Reaching a target volume per atom in Si5SnC6 (P3m1) by adjusting the biaxial strain in the (0001) plane

The question is at which biaxial strain in the (0001) plane the volume per atom of Si5SnC6 (P3m1) reaches 11.098 Å³, within 0.040 Å³. Calculations with PBE in VASP are used to answer it. No settings other than -4.5, -3, -1.5 and 0 % can be run.

At -4.5 %, the first calculation gives 10.527 Å³. Because stretching a crystal usually gives it more volume, the search can respond to a value that is too low in a definite way. It continues with -3 %. That run gives 10.819 Å³.

A linear estimate from the last two results points to about -1.6 %. The closest setting that can be used is -1.5 %. It yields 11.116 Å³. This meets the target of 11.098 Å³ within the tolerance. Three runs were needed in total.

The complete sequence of runs is given in the table that follows.

| strain (%) | volume per atom (Å³) |
|---|---|
| -4.5 | 10.527 |
| -3 | 10.819 |
| -1.5 | 11.116 |